### Searching crystals that contain aluminium for a target formation energy

Target: a formation energy of -0.773 eV/atom, within 0.100 eV/atom, among 14 crystals that contain aluminium. Candidates are computed one by one using r2SCAN in the unnamed plane-wave code.

The table lists the volume per atom of each candidate, taken from earlier calculations.

```json
[
  {"candidate": "Al3GaSb3P", "structure": "Pm", "volume per atom (Å³)": 26.85},
  {"candidate": "Al2AgAu", "structure": "Pm", "volume per atom (Å³)": 17.03},
  {"candidate": "Al5CuRuW", "structure": "P4/mmm", "volume per atom (Å³)": 14.07},
  {"candidate": "ScAl2BN4", "structure": "P3m1", "volume per atom (Å³)": 10.31},
  {"candidate": "ScAlO3", "structure": "R-3", "volume per atom (Å³)": 10.03},
  {"candidate": "AlIn2Sb3", "structure": "P3m1", "volume per atom (Å³)": 33.19},
  {"candidate": "Al5InSb6", "structure": "C222", "volume per atom (Å³)": 30.32},
  {"candidate": "Zn4AlInO7", "structure": "P6_3/mmc", "volume per atom (Å³)": 11.49},
  {"candidate": "TiAl4W", "structure": "Amm2", "volume per atom (Å³)": 15.27},
  {"candidate": "Al4Si2GeSnO14", "structure": "Cm", "volume per atom (Å³)": 10.76},
  {"candidate": "Al3Ga5As4P4", "structure": "Cm", "volume per atom (Å³)": 21.55},
  {"candidate": "Al3NiRh2", "structure": "P-3m1", "volume per atom (Å³)": 12.83},
  {"candidate": "Al3Ni2Ru", "structure": "P-3m1", "volume per atom (Å³)": 12.30},
  {"candidate": "TiAl5Ru6", "structure": "Cmmm", "volume per atom (Å³)": 13.46}
]
```

For crystals that contain aluminium, earlier results mostly pair a larger volume per atom with a higher formation energy, and this guides the search. The search begins with Zn4AlInO7, at -1.987 eV/atom. Since the value is too low, we pick Al3Ga5As4P4 with its larger volume per atom (21.55 Å³) and obtain -0.557 eV/atom. Since the value is too high, we pick Al2AgAu with its smaller volume per atom (17.03 Å³) and obtain -0.207 eV/atom. The result for Al2AgAu moved away from the target, against the rule of thumb, so the volume per atom is not all that counts. The search continues. Since the value is too high, we pick Al3NiRh2 with its smaller volume per atom (12.83 Å³) and obtain -0.953 eV/atom. By a straight line through the last two results, the target lies at a volume per atom of about 13.84 Å³. The closest remaining crystal, Al5CuRuW (14.07 Å³), gives -0.347 eV/atom. Too high. Next is TiAl5Ru6, with the smaller volume per atom of 13.46 Å³, giving -0.768 eV/atom. This lies close enough to the target of -0.773 eV/atom, which makes this crystal the answer.